We want the pressure that brings the lattice parameter a of Li3Sb (P6_3/mmc) to 4.48 Å. A deviation of up to 0.01 Å is accepted. The runs use PBEsol, in GPAW 26.7.0. We can only run the calculations at 0, 1.5, 3 and 4.5 GPa.

To begin, we take 0 GPa. This yields 4.65 Å. The result so far is too high. Physics gives a guide here: pressure usually shortens the lattice parameters. Following it, we choose 1.5 GPa and obtain 4.59 Å.

On a straight line through the last two results, the target lies at about 4.2 GPa. At 4.5 GPa, the nearest available setting, we get 4.48 Å. That lies within the tolerance. The search is complete after three runs.